Take BeSO4 (I-4). We change its biaxial strain in the (001) plane until the density is 2.46 g/cm³, within 0.01 g/cm³. The calculations are PET-MAD-S 1.6, done in UPET. Nothing between the listed points is computed. The available settings are -2.4, -1.2, 0, +1.2 and +2.4 %.

The first run is at 0 %. It gives 2.50 g/cm³. The value came out too high. What we know is that stretching a crystal usually lowers its density. So +2.4 % is the sensible next step. It gives 2.41 g/cm³. A linear estimate from the last two points puts the target near +1.1 %. We run at +1.2 %, the closest available setting. That gives 2.45 g/cm³. That is close enough to the target. The search took three runs.